The biaxial strain in the (001) plane at which LiZnFe2As2 (Pmma) reaches the wanted volume per atom

To find the biaxial strain in the (001) plane at which LiZnFe2As2 (Pmma) has a volume per atom of 14.163 Å³ (within 0.030 Å³), I did a series of PET-OMAD-S runs with UPET 0.3.1. Bear in mind that the only settings available for runs are -1, 0, +1 and +2 %.

The first run, at 0 %, gave 13.809 Å³. Because stretching a crystal usually gives it more volume, a value that is too low tells you which side of the range to search. I therefore went to +1 % and got 13.996 Å³. A straight line through the last two runs reaches the target at about +1.9 %. The nearest available setting is +2 %, which gave 14.180 Å³. That falls within the tolerance, so no further runs were needed.

All the runs are set out below in chronological order.

```
strain (%)  volume per atom (Å³)
0                         13.809
1                         13.996
2                         14.180
```